We have 8 crystals that contain lead and want the one whose longitudinal speed of sound is 2.9 km/s, give or take 0.1 km/s. Using PET-MAD-S 1.6 in UPET, we compute the longitudinal speed of sound candidate by candidate. Here is the mean nearest-neighbour distance for each candidate, taken from earlier calculations.

```
candidate   structure  mean nearest-neighbour distance (Å)
In3Ag3PbSb         Pm                                 2.83
CdPb2Se3        P-3m1                                 2.97
SrTl2PbI6        C2/m                                 3.30
Ge4Sn2Pb3C        R3m                                 2.56
Sr2Ag2PbAs      P-6m2                                 2.94
SnPbTeS          C2/m                                 3.01
Cs2CdPbF6        R-3m                                 2.47
Pb5Te4Se         C2/m                                 3.20
```

Among crystals that contain lead, a larger mean nearest-neighbour distance mostly goes with a lower longitudinal speed of sound, according to earlier results. That helps us pick the next candidate. Starting with SrTl2PbI6, we get 2.1 km/s. The value is too low. Going to a smaller mean nearest-neighbour distance, the next candidate is Sr2Ag2PbAs at 2.94 Å, giving 3.3 km/s. By a linear estimate, the target should sit at a mean nearest-neighbour distance near 3.06 Å. So we try SnPbTeS, whose mean nearest-neighbour distance of 3.01 Å is closest, and obtain 3.4 km/s. This goes against the rule of thumb: SnPbTeS takes us further from the target. The mean nearest-neighbour distance is only part of the story, so we keep looking. Since the result is above the target, we pick Pb5Te4Se, with a larger mean nearest-neighbour distance of 3.20 Å. Result: 2.9 km/s. That is within the tolerance, so the search is over.